The ionisation energy of 15 films with (110) faces is to be calculated with HSE06+D3(BJ) in VASP, one candidate at a time, until one meets 8.006 eV within 0.070 eV. The calculations start from structures that had already been relaxed with PBEsol. The table below gives the band gap of each candidate, taken from earlier calculations.

| candidate | crystal structure | film | band gap (eV) |
|---|---|---|---|
| SnC(110) | zinc blende | 5.3 Å, H-capped | 3.1 |
| CdGeAs2(110) | I-42d | 6.3 Å | 0.9 |
| ZnS(110) | zinc blende | 3.8 Å | 4.0 |
| SiC(110) | zinc blende | 15.4 Å, H-capped | 2.6 |
| InSb(110) | zinc blende | 6.9 Å | 0.7 |
| InAs(110) | zinc blende | 12.9 Å | 1.2 |
| LiCl(110) | rock salt | 3.6 Å | 6.5 |
| Zn5S3O2(110) | – | 10 Å, O at the surface | 2.5 |
| AlSb(110) | zinc blende | 4.4 Å | 2.0 |
| SrTe(110) | rock salt | 14.0 Å | 2.3 |
| GaCuSe2(110) | I-42d | 5.9 Å | 1.5 |
| BAs(110) | – | 14 Å, As at the surface | 1.0 |
| CuI(110) | zinc blende | 10.6 Å | 2.9 |
| Zn5Se2S3(110) | – | 10 Å, Se at the surface | 3.3 |
| LiAsSe2(110) | C2/m | 5.4 Å | 0.7 |

Among films with (110) faces, a larger band gap has mostly gone with a higher ionisation energy in earlier results, which helped direct the search.

Starting with CdGeAs2(110), the calculated ionisation energy is 5.477 eV.

This is too low, so a crystal with a larger band gap comes next: LiCl(110), whose band gap is 6.5 eV. It gives 7.973 eV.

That places it within the tolerance, and the search concludes after two runs.